The task is to set the strain along [001] under uniaxial stress so that the transverse strain of TiPtIr2Si4 (Pm) is 0.613 %, give or take 0.100 %. We use PBEsol calculations in VASP 6.6.1. Only the following settings are possible for the runs: -3, -1.5, +1.5 and +3 %.

At +1.5 %, the first run gives -0.585 %.

It is known that a crystal that is stretched in one direction usually shrinks across it. The current value is too low, so the next setting was -1.5 %. This run gave 0.586 %.

This is within the tolerance of the target, so the search ends.